## Finding the strain along [110] under uniaxial stress that gives ScAlN2 (P4/mmm) a target volume per atom

At which strain along [110] under uniaxial stress does the volume per atom of ScAlN2 (P4/mmm) come to 10.11 Å³, within 0.01 Å³? We answer this with calculations using PBEsol in Quantum ESPRESSO. We restrict the calculations to the settings 0, +1.2, +2.4 and +3.6 %, since the setup admits no others.

At 0 %, the first calculation yields 9.92 Å³. So far the value is too low. We know that stretching a crystal usually gives it more volume. The next run therefore uses +1.2 % and returns 9.98 Å³. From a linear estimate through the last two points, the target lies at about +3.8 %. At the nearest setting, +3.6 %, we find 10.12 Å³. The value falls within the tolerance. We stop the search.